The search for a specified volume per atom among crystals of space group R3m

Using PBEsol in VASP, we calculate the volume per atom of one candidate after another from 10 crystals of space group R3m until one comes within 0.5 Å³ of 22.2 Å³. The mean atomic mass of each candidate is known already. The values are these:

```
candidate	mean atomic mass (u)
Zn3In2O6	47
VCoNiSi3	42
Ga5Sb2As3	82
Ga4InSb3N2	79
K2IBrO6	38
CaMnS2	40
CuScO2	35
AlAuTeSe	108
Zr2Hf2N3	83
ZnPtAs2	103
```

The choice is guided by earlier results for crystals of space group R3m, in which those with a higher mean atomic mass mostly have a larger volume per atom as well.

1. First, CuScO2 is calculated, giving 12.4 Å³.
2. Since the value falls short of the target, the next candidate should have a higher mean atomic mass. This is Ga5Sb2As3, at 82 u, which yields 25.0 Å³.
3. From the last two results, a straight line suggests a mean atomic mass of about 72 u. The remaining candidate closest to this is Ga4InSb3N2 (79 u), giving 22.1 Å³.

Since this agrees with 22.2 Å³, the crystal sought has been found, after three runs.